Problem: for Mg4CBr4 (I4/mmm), which pressure brings the mean nearest-neighbour distance to 2.580 Å within 0.004 Å? Each trial is a PBE+D3 calculation in SIESTA. The available settings are limited to 0, 1.5, 3 and 6 GPa.

We begin at 6 GPa and obtain 2.508 Å.

The value is too low. We know that pressure usually brings the atoms closer together, so 3 GPa is the setting to try, and it yields 2.540 Å.

By a straight line through the last two runs, the target lies at about -0.8 GPa. Running 0 GPa, the closest available, yields 2.580 Å.

Close enough to 2.580 Å, within the tolerance. Done.